Mean nearest-neighbour distance of Ba2ZrTiO6 (P4/mmm) as a function of biaxial strain in the (001) plane

The target is a mean nearest-neighbour distance of 2.1933 Å for Ba2ZrTiO6 (P4/mmm), with a tolerance of 0.0030 Å. The setting varied is biaxial strain in the (001) plane, and each point is calculated with MACE-MPA-0 in MACE. No settings other than -2.4, -1.2, 0, +1.2 and +2.4 % can be run.

The first run, at -2.4 %, gives 2.1755 Å. The search moves to -1.2 %, because the value is too low and stretching a crystal usually moves its atoms apart. The result there is 2.1932 Å. This is within the tolerance, so the search ends after two runs.